The search covers 11 crystals that contain indium, with a target Young's modulus of 70.71 GPa and a tolerance of 9.00 GPa. Calculations are made with MACE-MPA-0+D3(BJ) in MACE, one candidate at a time. The formation energy of each candidate is known from earlier calculations and is listed below.

```
candidate,structure,formation energy (eV/atom)
Al5Ga2InTe3Se5,Pm,-0.49
AlGa3In2Sb6,Cm,-0.09
ZnAlInO4,Imma,-2.21
Al3InO6,Pc,-2.80
In8Se7S,P3m1,-0.51
Zn3In3AsP2Te3,Cm,-0.28
YInCO,P6_3mc,-1.21
Y2AlGa2InN6,P1,-1.00
AlGa2InSbP3,Pm,-0.26
Ga4In3Sb4As3,R3m,-0.13
YSc2In2N5,R-3m,-1.14
```

For crystals that contain indium, earlier calculations indicate that the Young's modulus is mostly lower where the formation energy is higher. Candidates are selected with this in mind.

1. First, YSc2In2N5 is calculated. Its Young's modulus is 267.37 GPa.
2. Since the value is too high, AlGa3In2Sb6 is calculated next for its higher formation energy of -0.09 eV/atom. The result is 60.86 GPa.
3. A straight line through the last two results puts the target at a formation energy of about -0.14 eV/atom. Ga4In3Sb4As3 comes nearest among those left (-0.13 eV/atom) and gives 57.82 GPa.
4. The result for Ga4In3Sb4As3 moved away from the target, against the rule of thumb, so the formation energy is not all that counts. The search is continued. Since the value is too low, AlGa2InSbP3 is calculated next for its lower formation energy of -0.26 eV/atom. The result is 76.85 GPa.

A value of 76.85 GPa is obtained for AlGa2InSbP3, meeting the target of 70.71 GPa. Four runs were needed in total.